Finding a crystal with a given effective electron mass among crystals of four elements

Among 11 crystals of four elements, which one has an effective electron mass of 0.84 mₑ, within 0.04 mₑ? Calculations with PBE+D3(BJ) in GPAW check one candidate at a time.

The table below gives the band gap for each candidate. The values come from earlier calculations.

| candidate | band gap (eV) |
|---|---|
| Bi4TeSe2S3 (Cm) | 0.43 |
| Cs2CaH2Cl2 (P4/mmm) | 3.74 |
| In8Te2Se3S3 (Pm) | 0.45 |
| In4TeSeS2 (Cm) | 0.50 |
| Al7GaTe4Se4 (R3m) | 0.59 |
| AlGaTeSe (P3m1) | 0.69 |
| As2SeSI2 (Pmn2_1) | 1.11 |
| ZrPbI2O2 (P4mm) | 0.96 |
| HfPtSe3S (Cm) | 0.30 |
| Mg2PbI3Br3 (Pm) | 2.35 |
| Re3Te2Se2Br (P-1) | 0.61 |

Earlier results for crystals of four elements show that a larger band gap mostly goes with a larger effective electron mass. We use this to choose.

We begin with As2SeSI2 and get 0.23 mₑ. Too low. Next is Mg2PbI3Br3, whose band gap is larger (2.35 eV). The result is 0.83 mₑ. This crystal matches the target. The search ends.